We looked for the share of Ga replaced by Al at which the band gap of GaAs (wurtzite) comes to 1.47 eV, allowing a tolerance of 0.05 eV. Each run used HSE06@PBE in GPAW 26.7.0. Be aware that the structures were not relaxed with the same method. The relaxation was done earlier with LDA. Bear in mind that we can only look at 0, 25, 50, 75 and 100 %, since those are the settings for which runs can be done here.

The search begins at 100 %, which gives 2.36 eV. The first run sat at one end of the available settings and its value came out too high. That leaves only the settings on one side, so the next run uses 50 %, which gives 1.71 eV. A straight line through the last two runs reaches the target at about 32 %. The nearest available setting is 25 %, which gives 1.49 eV. That meets the target within the tolerance, which ends the search after three runs.